We search 9 films with (010) faces for one with an ionisation energy of 5.0 eV, within 0.1 eV, and calculate each candidate in turn with RPBE in GPAW 26.7.0. We relax the crystal structures with PBE before these calculations.

Earlier calculations give the band gap for every candidate, as the following table shows.

| candidate | crystal structure | film | band gap (eV) |
|---|---|---|---|
| ZrHfO4(010) | Pmmn | 3.6 Å | 3.8 |
| HfO2(010) | P2_1/c | 7.8 Å | 1.8 |
| ZnSiN2(010) | Pna2_1 | 9.5 Å | 2.5 |
| SnSiO4(010) | Cmmm | 13.0 Å | 1.5 |
| SiO2(010) | Cc | 4.4 Å | 5.9 |
| Ge3TeSeS(010) | Cm | 6.0 Å | 0.9 |
| Al2Ga2AsP3(010) | Cm | 3.9 Å | 2.1 |
| Ga3AsP2(010) | Imm2 | 5.9 Å | 0.4 |
| Ge2Sn2Te3Se(010) | Cm | 6.5 Å | 0.8 |

Earlier results for films with (010) faces suggest a rule of thumb. If the band gap is larger, the ionisation energy is mostly higher as well, and this steers the search. We begin with ZrHfO4(010) and obtain an ionisation energy of 6.1 eV. This is too high, so we move to a crystal with a smaller band gap: ZnSiN2(010), with 2.5 eV. It gives 5.9 eV. Since the value is too high, we try SnSiO4(010), which has a smaller band gap (1.5 eV). It gives 7.1 eV. SnSiO4(010) moves the result away from the target, which shows the limits of the band gap as a guide. We need a lower result, so we take Ga3AsP2(010), with a smaller band gap of 0.4 eV. The calculation gives 5.1 eV. This crystal meets the target of 5.0 eV, so the search ends after four runs.